**Setting the mean nearest-neighbour distance of HgTe (zinc blende) through the biaxial strain in the (110) plane**

This section finds the biaxial strain in the (110) plane that gives HgTe (zinc blende) a mean nearest-neighbour distance of 2.834 Å. The tolerance is 0.002 Å. r2SCAN calculations in GPAW are used. The choice of setting is limited to -3, -2, -1 and 0 %.

The first run, at 0 %, gives 2.847 Å.
The current result is too high. It is known that stretching a crystal usually moves its atoms apart. This points to −2 %, which gives 2.824 Å.
Drawing a straight line through the last two results gives about −1.1 %. At −1 %, the nearest setting, the result is 2.835 Å.
The result meets the target of 2.834 Å within the tolerance. The search ends after three runs.

The table below lists all runs in the order they were made.

| strain (%) | mean nearest-neighbour distance (Å) |
|---|---|
| 0 | 2.847 |
| −2 | 2.824 |
| −1 | 2.835 |